### Biaxial strain in the (001) plane as a means to set the density of KPH2SO3 (Cm)

At which biaxial strain in the (001) plane does the density of KPH2SO3 (Cm) come to 2.14 g/cm³, within 0.01 g/cm³? This is answered with PBEsol in VASP. Values can be obtained at 0, +1, +2 and +3 %, but not in between.

The first setting is +1 %. It gives 2.20 g/cm³. The next run uses +2 % and gives 2.17 g/cm³. This choice follows from the last result, which was too high, and from the fact that stretching a crystal usually lowers its density. A linear estimate from the last two runs puts the target near +3.0 %. The closest available setting is +3 %, which gives 2.13 g/cm³. That is within the tolerance, so no further run is needed.